The band gap across crystals of space group Cm and the search for a target value

We have 13 crystals of space group Cm. We want one with a band gap of 4.87 eV, give or take 0.10 eV. Each candidate is calculated in turn with HSE06+D3(BJ) in VASP. These calculations use structures that were relaxed with PBE. Each candidate's mean atomic mass is known in advance, as follows:

```
candidate     mean atomic mass (u)
GaIn5N6                      60.66
Si2Ge2SN4O                   30.55
AlIn5As4P2                   80.23
Rb2K2Se3S3                   58.22
Cs5AgSe2S                   106.94
Cs5AgSeS2                   101.72
Ga4As3P                      66.83
Al4As3P                      45.46
In4As3P                      89.38
AlGa2In9As12                 87.45
ZnIn4SiN6                    53.07
Cs2Rb2Se3S3                  76.98
MgZn3O4                      35.56
```

Earlier results for crystals of space group Cm show a trend. Those with a higher mean atomic mass mostly have a smaller band gap. We use this to guide the choice.

The first candidate is Al4As3P. Its band gap comes out as 2.14 eV.

Below the target, so we move to a lower mean atomic mass. Si2Ge2SN4O (30.55 u) yields 4.84 eV.

With 4.84 eV, Si2Ge2SN4O reaches the target of 4.87 eV. The search ends after two runs.